Which of 10 crystals that contain zinc has a band gap of 2.17 eV, within 0.20 eV? The band gap is calculated with PBE0@PBE in GPAW, one candidate at a time. Before these calculations, the structures had been relaxed with PBE.

The mean atomic mass is known for every candidate. It is given below:

```
candidate,structure,mean atomic mass (u)
ZnS,zinc blende,48.72
MgZn5S6,Cm,45.30
Mg2ZnCdO4,P4mm,36.30
Li2ZnSiGeO6,P2,25.09
Zn3Te2S,Cm,80.57
K4ZnP2,R-3m,40.53
MgZnO2,P4/mmm,30.42
ZnF2,rutile,34.46
KNaZn2F6,Fm-3m,30.68
Mg2ZnCdSe4,Pm,67.79
```

Among crystals that contain zinc, those with a higher mean atomic mass mostly have a smaller band gap. We use this trend to choose the next candidate.

First comes Li2ZnSiGeO6. The calculated band gap is 6.07 eV. Since the result is too high, the next choice is Mg2ZnCdSe4, with a higher mean atomic mass of 67.79 u. The calculation gives 3.12 eV. This is too high. The next candidate should have a higher mean atomic mass. Zn3Te2S, at 80.57 u, gives 2.14 eV. Its result meets the target of 2.17 eV. This crystal is the answer.